A band gap of 1.7 eV, to within 0.2 eV, is sought among 9 crystals that contain oxygen. One candidate at a time is calculated with r2SCAN in the unnamed code. For each candidate, the mean atomic mass is available in advance, as shown below.

| candidate | structure | mean atomic mass (u) |
|---|---|---|
| SiO2 | C222_1 | 20.0 |
| HfO3 | P2_1/m | 56.6 |
| Cs2O2 | Immm | 74.5 |
| NaCrO2 | R-3m | 26.7 |
| Mg2SO | P4/mmm | 24.2 |
| ScOF | P4/nmm | 26.7 |
| K2CaC2O6 | R-3m | 21.7 |
| Zr3O | P6_3/mmc | 72.4 |
| SiO2 | P6_522 | 20.0 |

Among crystals that contain oxygen, those with a higher mean atomic mass have mostly been found to have a smaller band gap. The choice is guided accordingly. Starting with SiO2 (P6_522), the result is 6.4 eV. The value exceeds the target. Next, Zr3O is chosen for its higher mean atomic mass (72.4 u), and 0.0 eV is obtained. By a straight line through the last two points, the target lies near a mean atomic mass of 58.5 u. HfO3, with 56.6 u, comes closest and gives 4.1 eV. On the basis of the results obtained and the rule by which the search was guided, the wanted crystal is expected to have a mean atomic mass between 56.6 u and 72.4 u. No untried candidate falls within this range, and the search is therefore closed without a match. The closest result, 0.0 eV, was obtained for Zr3O.